Search over strain along [1-100] under uniaxial stress for a target band gap of AlGaIn2O6 (R3)

The question here is at which strain along [1-100] under uniaxial stress the band gap of AlGaIn2O6 (R3) comes within 0.01 eV of 1.91 eV. I answered it with PBE calculations in VASP. The answer has to come from runs at -2.4, -1.2, 0, +1.2 and +2.4 %, as I cannot run at any other setting.

A first calculation at -1.2 % gives 1.97 eV. This is above the target. To learn which way to go, I made a second run at 0 % and obtained 1.94 eV. The linear estimate from the last two runs is about +1.2 %. I used +1.2 %, the nearest setting available, and it gives 1.89 eV. Neither 0 % nor +1.2 % gives a result within the tolerance, although 1.91 eV lies between the two, and no setting lies between them. I report +1.2 % as the closest, at 1.89 eV. A straight line through both results meets 1.91 eV at about +0.7 %.

The runs described above are listed below in chronological order.

```json
[
  {"strain (%)": -1.2, "band gap (eV)": 1.97},
  {"strain (%)": 0, "band gap (eV)": 1.94},
  {"strain (%)": 1.2, "band gap (eV)": 1.89}
]
```